Among 9 crystals of three elements, which one reaches a Debye temperature of 372.87 K, within 10.00 K? We calculate the Debye temperature with SevenNet-0 in SevenNet 0.13.0, candidate by candidate.

The candidates and their known mean atomic mass:

```
candidate  structure  mean atomic mass (u)
ZrSeO         P4/nmm                 62.06
Nb4CN3          Cmmm                 53.21
Ti2GaCo3    P6_3/mmc                 57.04
TaSi2C3         P3m1                 45.53
Fe2CoPd        P-6m2                 69.26
Ta3W2N5        P-6m2                 98.06
Ba2GeTe3       P-3m1                121.68
CuAuSn8         C222                121.02
In2Pd3Ge        R-3m                103.59
```

Among crystals of three elements, a higher mean atomic mass mostly goes with a lower Debye temperature. Earlier results show this. It guides which candidate to try next. First candidate: CuAuSn8, with a Debye temperature of 112.04 K. The last result is too low. So the next candidate has a lower mean atomic mass: Fe2CoPd, at 69.26 u. It gives 284.70 K. Too low. The next choice is Nb4CN3, whose mean atomic mass is lower, at 53.21 u. Its result is 463.18 K. Linear estimate from the last two results: mean atomic mass about 61.33 u. Closest remaining candidate ZrSeO (62.06 u) gives 371.65 K. This is the crystal we were looking for. Its result matches the target, 372.87 K.